Which of 9 crystals that contain magnesium has a minimum direct gap of 3.059 eV, to within 0.100 eV? The minimum direct gap is obtained candidate by candidate from PBE calculations in CP2K.

The table below lists the mean nearest-neighbour distance of each candidate, taken from earlier calculations.

```
candidate     structure  mean nearest-neighbour distance (Å)
Mg4SiGe          P4/mmm                                2.789
MgZn3Se4          I-42m                                2.507
MgSe        zinc blende                                2.598
Lu2MgO4          I4/mmm                                2.012
MgH4BrClO2           Cm                                1.405
MgPbSe2          I4/mcm                                2.812
Mg2SeS             R-3m                                2.668
MgSnSeS             R3m                                2.782
Sr2MgWO6          Fm-3m                                2.120
```

In earlier work on crystals that contain magnesium, crystals with a larger mean nearest-neighbour distance were mostly found to have a smaller minimum direct gap. The search uses this tendency to select candidates.

1. MgSe is taken first and gives 2.482 eV.
2. This is too low, so a crystal with a smaller mean nearest-neighbour distance is taken next: MgZn3Se4, whose mean nearest-neighbour distance is 2.507 Å. It gives 1.377 eV.
3. Contrary to the guide, the result for MgZn3Se4 lies further from the target. The mean nearest-neighbour distance alone does not decide the outcome, so the search proceeds. A result below the target calls for a crystal with a smaller mean nearest-neighbour distance. The next candidate, Lu2MgO4 (2.012 Å), gives 3.266 eV.
4. Following a straight line through the two most recent results leads to a mean nearest-neighbour distance near 2.066 Å. The next candidate is therefore Sr2MgWO6, at 2.120 Å, giving 3.045 eV.

This crystal is therefore the one sought, and the search ends.